The density of VIn2PO8 (Amm2) should come to 4.553 g/cm³, within 0.009 g/cm³. I searched for the biaxial strain in the (001) plane that does this, using r2SCAN in GPAW. The calculations can only be done at 0, +1.2, +2.4 and +3.6 %, so those are the values to pick from.

I began with a run at 0 %. It came out at 4.737 g/cm³. We are too high at this point. It is known that stretching a crystal usually lowers its density. That points to +2.4 %, which gives 4.616 g/cm³. A straight line through the last two runs reaches the target at about +3.6 %. The nearest available setting is +3.6 %. It gave 4.554 g/cm³. So +3.6 % does it, with 4.554 g/cm³. In total I needed three runs.